SiO2 (P3_121): finding the biaxial strain in the (0001) plane that gives a chosen volume per atom

Which biaxial strain in the (0001) plane brings the volume per atom of SiO2 (P3_121) to 12.79 Å³, within 0.04 Å³? Calculations with non-SCC DFTB, carried out in DFTB+, settle this. Only the settings -1, 0, +1 and +2 % can be computed.

The first run, at -1 %, gives 12.06 Å³. The current value is too low. Since stretching a crystal usually gives it more volume, the setting should move accordingly. The next run uses 0 %. Its value is 12.29 Å³.

A straight line through the last two runs reaches the target at about +2.2 %. The nearest available setting is +2 %, and it gives 12.79 Å³. The tolerance is satisfied. The search therefore ends.